## Sc3AlN4 (I4/mmm): the biaxial strain in the (001) plane required for a prescribed density

Calculations at the PBEsol level in VASP were used to locate the biaxial strain in the (001) plane at which Sc3AlN4 (I4/mmm) attains a density of 4.307 g/cm³, to within 0.005 g/cm³. Runs can be carried out only at -0.5, 0, +0.5 and +1 %, with no intermediate settings.

Starting at 0 %, we obtain 4.274 g/cm³. So far the value is too low. It is known that stretching a crystal usually lowers its density, and the search therefore continues with −0.5 %, for which we obtain 4.304 g/cm³. The result lies close enough to 4.307 g/cm³ to fall within the tolerance, and no further runs are needed.